## Finding the pressure that gives In4BiSb3 (I4mm) a target change in volume per atom

The aim is to find the pressure at which In4BiSb3 (I4mm) has a change in volume per atom of -7.6 % to within 0.2 %, using MACE-MPA-0 in MACE 0.3.16. The settings open to us are limited to 0.5, 1, 1.5 and 2 GPa.

The run at 1 GPa comes out at -4.5 %. The value is above the target. With only one point the direction is unclear, so a second run at 2 GPa was made, giving -7.5 %. That falls within the tolerance, which ends the search after two runs.